### Determination of the strain along [0001] under uniaxial stress that sets the uniaxial stress of ZnGeN2 (R3m)

The task is to find the strain along [0001] under uniaxial stress at which the uniaxial stress of ZnGeN2 (R3m) reaches −2.436 GPa, within 0.600 GPa. This is determined by calculations with PBEsol in GPAW. Calculations are available only at the following settings: -2, -1, +1 and +2 %.

The first run, at +1 %, gives 2.789 GPa. The last value is too high. Because more stretching needs more tensile stress, the search moves to −2 %. The result there is −5.706 GPa. A linear estimate from the last two points puts the target near −0.8 %. The run at −1 %, the closest available setting, gives −2.837 GPa. This is within the tolerance, and the search ends.